# Finding a crystal with a chosen formation energy among crystals of space group P6/mmm that contain carbon

Using PBE in CP2K, we work through 8 crystals of space group P6/mmm that contain carbon, one at a time, in search of a formation energy of 0.77 eV/atom within 0.03 eV/atom.

We start from the known mean atomic mass of the candidates, listed below.

<table>
<tr><th>candidate</th><th>mean atomic mass (u)</th></tr>
<tr><td>ZrC2</td><td>38</td></tr>
<tr><td>LiCdC12</td><td>19</td></tr>
<tr><td>HfC2</td><td>68</td></tr>
<tr><td>LiHgC12</td><td>25</td></tr>
<tr><td>LuYIr6C4</td><td>122</td></tr>
<tr><td>LiAgC12</td><td>18</td></tr>
<tr><td>LiInC12</td><td>19</td></tr>
<tr><td>LiZnC12</td><td>15</td></tr>
</table>

For crystals of space group P6/mmm that contain carbon, earlier results link a higher mean atomic mass to a mostly higher formation energy, and the search relies on this link.

For the first candidate, LiInC12, the calculation yields -0.03 eV/atom. The result is too low. A higher mean atomic mass points to HfC2, with 68 u, and the calculation gives 0.75 eV/atom. HfC2 meets the target with 0.75 eV/atom, after two runs.